## Finding the biaxial strain in its plane that gives Sn2TeS (single layer) a target band gap

Find the biaxial strain in its plane for which the band gap of Sn2TeS (single layer) is 0.596 eV, to within 0.010 eV. The band gap comes from PBE calculations in PySCF. The available settings are 0, +1, +2 and +4 %. There are no runs at any other setting.

Starting point: +2 %, which gives 0.777 eV.

That is too high, and one run does not tell us which way to go. So a second run at +1 %: it gives 0.711 eV.

On a straight line through the last two results, the target sits at about −0.7 %. At 0 %, the nearest setting, we get 0.596 eV.

That meets the target of 0.596 eV within the tolerance, which ends the search.